Finding the biaxial strain in the (010) plane at which TiGe3O8 (C2/m) reaches a target effective electron mass

Find the biaxial strain in the (010) plane at which TiGe3O8 (C2/m) has an effective electron mass of 1.222 mₑ, within 0.005 mₑ. The runs use PBE in SIESTA 5.4.2. A separate method, r2SCAN, was used to relax the structures first. Only the settings -1, 0, +1 and +2 % can be used for runs.

We begin at 0 % and obtain 1.270 mₑ. The value is above the target, but one point gives no direction. A second run at +1 % gives 1.219 mₑ. This lies within the tolerance, so the search ends after two runs. An interpolation between the runs gives about +0.94 % for exactly 1.222 mₑ.